The lattice parameter c of Ta6CN2 (P-31m) depends on the share of Ta replaced by Nb, and PBE runs in VASP are used to find where it reaches 4.9812 Å, within 0.0010 Å. The workflow accepts 0, 33.3, 66.7, 83.3 and 100 % as settings and no others.

A first calculation at 83.3 % gives 4.9770 Å.

The value is below the target, and the direction is not yet known. A second run is made at 100 %, giving 4.9805 Å. This is within the tolerance of the target, and the search ends after two runs.